Search over thickness of a film with (11-20) faces for AlBN2 (P3m1), target minimum direct gap 2.390 eV within 0.040 eV, using PW91 in GPAW. Relaxation of the structures was done earlier, with PBEsol. Settings other than 4.3, 5.7, 7.1 and 8.6 Å cannot be run.

Beginning at 7.1 Å: 2.525 eV. Too high, and the direction is not yet known, so a second run at 5.7 Å: 2.364 eV. This is within tolerance, and the search ends after two runs.